Searching crystals that contain oxygen for a crystal with a wanted band gap

Which of 12 crystals that contain oxygen has a band gap of 2.469 eV, within 0.200 eV? We calculate the band gap one candidate at a time with r2SCAN+D3(BJ) in VASP. Earlier calculations provide the following mean nearest-neighbour distances for the candidates.

| candidate | structure | mean nearest-neighbour distance (Å) |
|---|---|---|
| Sc2CdSnO6 | P-3m1 | 2.0428 |
| LaO | rock salt | 2.5621 |
| Ga2Ge4O11 | P-1 | 1.7493 |
| SnO | P4/nmm | 2.2214 |
| GaN5O14 | I-4 | 1.2664 |
| Ag2TeO3 | Pma2 | 2.0807 |
| LiHO | P4/nmm | 1.2858 |
| H2SO3 | P1 | 1.1600 |
| AlAuO2 | P4/mmm | 2.0039 |
| HgO | Pnma | 2.0566 |
| LaCuSeO | P4/nmm | 2.4305 |
| AgCNO | P2_1/m | 1.4249 |

Since earlier results for crystals that contain oxygen mostly pair a larger mean nearest-neighbour distance with a smaller band gap, we choose candidates accordingly.

1. Our first calculation, for SnO, yields 0.000 eV.
2. The value is too low, and Ga2Ge4O11, having a smaller mean nearest-neighbour distance of 1.7493 Å, is therefore examined. It gives 2.546 eV.

This crystal fits the search, and no further candidates need to be checked.